At which biaxial strain in the (0001) plane does the minimum direct gap of GaSe (R3m) come to 0.64 eV, within 0.03 eV? This is answered with PBE+D3(BJ) in the unnamed plane-wave code. Values can be obtained at -0.75, 0, +0.75 and +1.5 %, but not in between.

Starting at 0 %, the value is 0.80 eV. This is above the target. A second run, at −0.75 %, is needed to find the direction. It gives 0.98 eV. A straight line through the last two runs reaches the target at about +0.67 %. The nearest setting available is +0.75 %. It gives 0.63 eV. This meets the target of 0.64 eV within the tolerance. The search is complete.